One of 12 sheets that contain gallium with a band gap of 0.8 eV, within a tolerance of 0.1 eV, is sought. The candidates are calculated in turn with LDA, using VASP.

The mean nearest-neighbour distance of each candidate is known from earlier calculations and is listed in the table below.

| candidate | form | mean nearest-neighbour distance (Å) |
|---|---|---|
| Ga8Te3SeS4 | single layer | 2.420 |
| GaSb | single layer | 2.511 |
| Ga3TeSeS | single layer | 2.403 |
| GaIn3Te2Se2 | 2 layers | 2.614 |
| GaSnSbTe4 | single layer | 2.930 |
| GaAs | single layer | 2.311 |
| Ga2TeSe | single layer | 2.472 |
| GaP | single layer | 2.222 |
| Ga4TeSe2S | single layer | 2.407 |
| GaS | single layer | 2.308 |
| GaInSe2 | 3 layers | 2.532 |
| Al2Ga2TeSeS2 | single layer | 2.392 |

Earlier results for sheets that contain gallium show that those with a larger mean nearest-neighbour distance mostly have a smaller band gap. This is used to guide the choice of candidates.

A value of 1.7 eV results for Ga3TeSeS, the first candidate. Since the value exceeds the target, a candidate with a larger mean nearest-neighbour distance is chosen, namely GaInSe2 (2.532 Å). The calculation yields 0.8 eV. This crystal is therefore the one that was sought, and the search ends.